## Choice of a crystal among crystals that contain titanium by Young's modulus

Among 8 crystals that contain titanium, which one reaches a Young's modulus of 128.9 GPa within 4.0 GPa? PET-OMAD-S+D3(BJ) calculations in UPET 0.3.1 test one candidate at a time. Earlier calculations give the formation energy of each candidate:

```
candidate      structure  formation energy (eV/atom)
Ti2Pt2SiGe         P-4m2                      -0.916
Ti3Si3N8             P-6                      -1.295
ZrTiN2Cl2           P2/m                      -1.848
TiSi3C4              R3m                      -0.180
TiSiGeN4              Pm                      -0.933
TiSi3C4             P3m1                      -0.184
TiSiC2            P6_3mc                      -0.083
TiRhAs      half-Heusler                      -0.883
```

Earlier results for crystals that contain titanium show that those with a higher formation energy mostly have a higher Young's modulus. This guides the choice among the candidates. First comes Ti2Pt2SiGe. Its Young's modulus is 179.8 GPa. To lower the result, a crystal with a lower formation energy is taken: Ti3Si3N8 (-1.295 eV/atom). Its result is 130.5 GPa. The result lies within the tolerance, so this crystal is the one sought. The search took two runs.